Screening of crystals of space group C2/c for a chosen band gap

This section looks among 11 crystals of space group C2/c for one whose band gap lies within 0.20 eV of 0.90 eV. Each candidate was calculated in turn with HSE06 in VASP. All structures had first been relaxed using PBEsol. Below, each candidate is listed with its mean atomic mass, which is already known.

| candidate | mean atomic mass (u) |
|---|---|
| LaScO3 | 46.37 |
| LiSbS2 | 48.21 |
| PdP2 | 56.12 |
| Li2PbO3 | 44.85 |
| K2ZrF6 | 31.49 |
| VAg3O4 | 54.82 |
| BiO2 | 80.33 |
| ScTaO4 | 48.32 |
| NaNiSe2 | 59.91 |
| ScCuW2O8 | 50.35 |
| GdNbS4 | 63.07 |

The choice was guided by earlier results for crystals of space group C2/c, in which a higher mean atomic mass mostly came with a smaller band gap. I began with K2ZrF6, which gave 8.10 eV. The value was too high. GdNbS4 has a higher mean atomic mass (63.07 u) and gave 0.72 eV. That places the crystal within the tolerance, and the search among the candidates ended there.